Using VASP and PBEsol, we search for the strain along [110] under uniaxial stress at which BaTiO3 (P4mm) reaches a uniaxial stress of -6.402 GPa within 0.600 GPa. Calculations are available only at the following settings: -2.4, -1.2, +1.2 and +2.4 %.

A first calculation at +1.2 % returns 3.176 GPa.
Recall that more stretching needs more tensile stress. The value so far being too high, the next run takes -2.4 %, and the result is -6.715 GPa.
That value lies close enough to the target of -6.402 GPa, and the search stops after two runs.
For exactly -6.402 GPa, interpolation between the runs gives about -2.29 %.